**Screening crystals that contain phosphorus for a target estimated Vickers hardness**

Which of 11 crystals that contain phosphorus has an estimated Vickers hardness of 4.59 GPa, to within 0.10 GPa? We calculate the estimated Vickers hardness with r2SCAN in the unnamed code, one candidate at a time.

Earlier calculations give the following values of bulk modulus for the candidates.

| candidate | structure | bulk modulus (GPa) |
|---|---|---|
| In4P3N | P-43m | 79.55 |
| GaInAsP | P-4m2 | 70.21 |
| Al2In2AsP3 | Cmm2 | 75.78 |
| Ga4Sb2AsP | Pm | 64.23 |
| Al3Ga2InP6 | P31m | 85.61 |
| In2AsP | P-4m2 | 62.99 |
| GaIn3Sb2P2 | Cmm2 | 56.32 |
| Ga4SbAsP2 | Cm | 72.26 |
| AlGaInP3 | Cm | 81.53 |
| Al2AsP | P3m1 | 82.76 |
| In4As3P | P-43m | 60.42 |

Among crystals that contain phosphorus, a higher bulk modulus has mostly gone together with a higher estimated Vickers hardness in earlier results, and this guides our choice.

Our first candidate, Ga4Sb2AsP, has an estimated Vickers hardness of 6.27 GPa. The value lies above the target. Moving to a lower bulk modulus, we calculate GaIn3Sb2P2, whose bulk modulus is 56.32 GPa, and get 4.48 GPa. We fall short of the target, so the next candidate is In4As3P, with a higher bulk modulus of 60.42 GPa. Its result is 4.55 GPa. The search is finished, since this crystal comes close enough to 4.59 GPa. It took three runs.